How we set the volume per atom of Mg2Si (antifluorite) by changing the strain along [110] under uniaxial stress

What we set out to find was the strain along [110] under uniaxial stress that brought the volume per atom of Mg2Si (antifluorite) to 20.864 Å³ within 0.020 Å³, using r2SCAN calculations in VASP 6.6.1. Only the settings -2.25, -1.5, -0.75 and 0 % are admissible for the calculations.

We opened with a run at -1.5 %. It returned 20.904 Å³. At this point the value was too high. We knew that stretching a crystal usually gives it more volume, so we moved to -2.25 %, which gave 20.801 Å³. The target, 20.864 Å³, fell between the results for -2.25 % and -1.5 %, two settings right next to each other. Neither result was close enough, so the search stopped there. The best we had was -1.5 %, at 20.904 Å³. Interpolating linearly, we estimated that the target lay at about -1.79 %.